Using PET-OMAD-S in UPET, I calculate the maximum zone-centre phonon frequency without LO shift of 11 crystals of space group P3m1 one at a time until one reaches 708 cm⁻¹ within 30 cm⁻¹.

I start from the known mean atomic mass of the candidates, listed here.

```
candidate,mean atomic mass (u)
Zn2BeS3,39.3
RbGaSbH,69.5
AlIn2N3,49.8
Mg3Zn3TeS5,46.4
Zn2Cd2SeS3,66.3
AlGa3Sb4,90.4
Ga2AsP,61.3
B3SbAs2N2,41.5
CdCu3Se2S2,65.6
Zn3Cd3Se5S,80.0
HfTiNbN3,60.2
```

In earlier results for crystals of space group P3m1, the maximum zone-centre phonon frequency without LO shift mostly went down when the mean atomic mass went up. This guides the search.

1. First I calculate B3SbAs2N2 and get 948 cm⁻¹.
2. Above the target. A crystal with a higher mean atomic mass comes next, AlIn2N3 with 49.8 u, giving 729 cm⁻¹.

This crystal meets the target, and I end the search.